**BaCrO2 (P4/mmm): finding the biaxial strain in the (001) plane that gives the wanted volume per atom**

Here we look for a biaxial strain in the (001) plane that brings the volume per atom of BaCrO2 (P4/mmm) to 15.295 Å³. The tolerance is 0.020 Å³. The runs use PBE in GPAW. The calculations can be done at -3, -2, -1 and 0 %. No other settings are available.

Our first setting is 0 %. It gives 15.640 Å³. With the value too high, we look to what we know: stretching a crystal usually gives it more volume. This points to −1 %, which gives 15.450 Å³. A straight line through the last two runs reaches the target at about −1.8 %. The nearest available setting is −2 %. It gives 15.308 Å³. That is within the tolerance, so the search stops here.